## Search over strain along [0001] under uniaxial stress for a chosen mean nearest-neighbour distance of ScAlO3 (R32)

This search determined the strain along [0001] under uniaxial stress at which the mean nearest-neighbour distance of ScAlO3 (R32) equalled 1.9642 Å within 0.0006 Å, using rigid-ion Morse in LAMMPS. Calculations could be carried out only at -2, -1, 0, +1 and +2 %.

A first calculation at +2 % yielded 1.9762 Å. The value so far was too high. Since stretching a crystal usually moves its atoms apart, the next run used 0 %, which gave 1.9698 Å.

A straight line through the last two runs reached the target at about -1.8 %. The nearest available setting, -2 %, gave 1.9643 Å. With this value inside the tolerance, the search was complete after three runs.